# Adjusting the in-plane stress of GaInGe2Te5 (P3m1) by biaxial strain in the (0001) plane

Using rev-vdW-DF2 in VASP, we look for the biaxial strain in the (0001) plane at which GaInGe2Te5 (P3m1) reaches an in-plane stress of 1.201 GPa, allowing a deviation of 0.100 GPa. Runs exist for -2, -1, +1 and +2 % and for no other settings, so the question has to be answered on this grid.

We start at -2 % and obtain -1.613 GPa. As more stretching needs more tensile stress, and the present value is too low, the search moves towards -1 %. With this setting we obtain -0.776 GPa. Drawing a straight line through the last two results, we expect the target near +1.4 %. We run the closest available setting, +1 %, and obtain 0.675 GPa. A linear estimate based on the last two runs places the target at roughly +1.7 %. At +2 %, the closest setting we can use, the result is 1.261 GPa. This is within the tolerance of the target, so the search ends here.

Each run mentioned above appears in the table that follows, in the sequence in which it was carried out.

```
strain (%)  in-plane stress (GPa)
-2                         -1.613
-1                         -0.776
1                           0.675
2                           1.261
```